For TiS2 (CdI2 type), the strain along [0001] under uniaxial stress is adjusted until the calculated volume per atom lies within 0.03 Å³ of 19.12 Å³. All runs use r2SCAN+D3(BJ) in GPAW. Runs can be performed at -2, -1, 0, +1 and +2 %, and at no other setting.

Run 1: at 0 %, result 18.97 Å³. Present result: too low. Relevant relation: stretching a crystal usually gives it more volume. Next setting: +1 %. Result at +1 %: 19.13 Å³.

The result lies within the tolerance, so the search ends here. Exact 19.12 Å³: about +0.94 %, by interpolation between runs.